Search over biaxial strain in its plane for the target minimum direct gap of PbSeO3 (single layer)

Runs with PBEsol in the unnamed code determine at which biaxial strain in its plane the minimum direct gap of PbSeO3 (single layer) equals 3.923 eV, within 0.010 eV. For this question, the workflow performs runs at -1.5, 0, +1.5 and +3 % and at no intermediate setting.

A first run at +3 % returns 3.689 eV. The first run uses a setting at the end of the available range and gives a value that is too low. Only settings on one side remain, so the next run uses 0 %, which gives 3.849 eV.

From a linear estimate on the last two points, the target lies at about -1.4 %. The run at the nearest setting, -1.5 %, gives 3.920 eV. That is within the tolerance, which ends the search after three runs.